**Finding the biaxial strain in the (0001) plane that gives SiGe4SnN8 (R3m) the wanted strain normal to the plane**

Calculations with r2SCAN in the unnamed code were used to determine the biaxial strain in the (0001) plane for which SiGe4SnN8 (R3m) reaches a strain normal to the plane of −0.17 %, within 0.04 %. The available runs are restricted to -1, -0.5, +0.5 and +1 %, and intermediate settings were not computed.

The search began at +1 %, where the value is −0.35 %. So far the result is too low. Because a crystal that is stretched in a plane usually gets thinner across it, the search continued with +0.5 % and obtained −0.18 %. The result falls within the tolerance, so no further runs are needed. In total the search took two runs.